We have 9 films that contain sulfur to choose from. We want one with an electron affinity of 3.98 eV, give or take 0.06 eV. Each candidate is calculated in turn with LDA in SIESTA.

Here is the band gap of each candidate, as found in earlier calculations.

```
candidate       crystal structure                   film  band gap (eV)
Cd2TeS(110)                     –  9 Å, S at the surface           1.08
NaAlSeS(11-20)                R3m                  5.4 Å           1.59
ZnCd2Te2S(010)               Imm2                  4.3 Å           1.49
CaMgS2(10-10)                R-3m                  4.5 Å           2.33
Al2S3(10-10)                 R-3c                  7.0 Å           2.05
Mg4Se3S(11-20)                R3m                 10.3 Å           2.82
Cd2SeS(100)                Pmn2_1                  6.2 Å           2.06
CdS(110)              zinc blende                 18.5 Å           1.47
PbS(001)                rock salt                  8.8 Å           0.86
```

We can lean on earlier results for films that contain sulfur. In those, crystals with a larger band gap mostly had a smaller electron affinity. The choice follows this trend.

We start with Al2S3(10-10). The result is 4.10 eV. We are above the target. So we look for a larger band gap. Cd2SeS(100), at 2.06 eV, gives 3.98 eV. That is close enough to 3.98 eV. This crystal is the one we wanted.